The strain normal to the plane of SrTiO3 (cubic perovskite) depends on the biaxial strain in the (001) plane. Which biaxial strain in the (001) plane gives -0.830 %, within 0.200 %? Rigid-ion Morse calculations in LAMMPS are used to find out. Runs are available only at -2, -1, +1 and +2 %.

At -2 %, the first run gives 2.124 %. So far the value is too high. The search moves to +1 % because a crystal that is stretched in a plane usually gets thinner across it. Result: -0.952 %. That is close enough to -0.830 %. Search done after two runs.